### Finding a given band gap among crystals of space group Cm

The task is to find, among 11 crystals of space group Cm, one with a band gap of 1.28 eV, within 0.09 eV. Candidates are calculated one by one with HSE06@PBE in GPAW. The crystal structures were relaxed beforehand with r2SCAN.

The table lists the mean atomic mass of each candidate, which is already known:

```
candidate    mean atomic mass (u)
Ge2Bi2S5                    80.39
PbSb2S3O3                   66.10
Al2Ga2AsP3                  45.16
Tl3AsSeS2                  118.74
Mg3Zn2CdTe6                 90.14
HfSnS3O                     68.23
MgCd2Hg3S6                  86.94
Al5InAs5P                   54.61
Al3InN4                     31.47
HfGa2MoO8                   45.16
Ga4N3F3                     37.79
```

Earlier results for crystals of space group Cm show that a higher mean atomic mass mostly goes with a smaller band gap. This guides the choice among these candidates.

The search begins with Ga4N3F3. The result is 1.79 eV. Too high. Next comes Al2Ga2AsP3, whose mean atomic mass is higher at 45.16 u. Its result is 2.09 eV. With Al2Ga2AsP3, the value went the wrong way. The mean atomic mass alone does not decide the outcome. We go on. Since the result is too high, the next choice is HfSnS3O, with a higher mean atomic mass of 68.23 u. The calculation gives 1.31 eV. The result matches the target within the tolerance. The search ends with this crystal after three runs.